**The elastic constant C44 of crystals of the CsCl type and the search for a target value**

Task: find which of 9 crystals of the CsCl type has an elastic constant C44 of 151.55 GPa within 3.00 GPa, calculating the elastic constant C44 with PBE in VASP for one candidate at a time.

Each candidate's mean nearest-neighbour distance, taken from earlier calculations, is listed below.

\begin{tabular}{lr}
\hline
candidate & mean nearest-neighbour distance (Å) \\
\hline
ScAl & 2.929 \\
LiMg & 2.969 \\
ScPt & 2.863 \\
TiPt & 2.752 \\
MnRu & 2.590 \\
TiCu & 2.667 \\
TiZn & 2.725 \\
ScCu & 2.825 \\
AlIr & 2.612 \\
\hline
\end{tabular}

Among crystals of the CsCl type, a larger mean nearest-neighbour distance has mostly gone with a lower elastic constant C44 in earlier results, and the choice follows this.

First: AlIr, giving 126.89 GPa. The result is too low. MnRu, with the smaller mean nearest-neighbour distance of 2.590 Å, follows and gives 151.43 GPa. So this crystal is the one sought.